Among 9 crystals that contain selenium, we seek one with a band gap of 0.874 eV ± 0.100 eV, computing candidates in turn with GLLB-SC using GPAW. The underlying crystal structures were obtained by relaxation with PBE.

For guidance, the mean atomic mass of each candidate is listed:

```
candidate,structure,mean atomic mass (u)
Zn4Te2SeS,P3m1,78
Zn2CdSe2S,Cm,72
GeSeS,Cc,61
Zn2Cd2TeSe3,Pmm2,90
Hf2SeSCl4,P4/mmm,76
Cd2PbSe2S,P-3m1,104
Ge3SeS5,C2,51
NbTl6AsSe8,P-43m,127
Cd4Te2SeS,Pm,102
```

For crystals that contain selenium, earlier results link a higher mean atomic mass mostly to a smaller band gap. This guides the selection.

1. For Cd2PbSe2S, the first candidate, the band gap is 0.701 eV.
2. Too low. A lower mean atomic mass is needed, so Cd4Te2SeS (mean atomic mass 102 u) is calculated, giving 0.943 eV.

The search stops here: this is the crystal sought.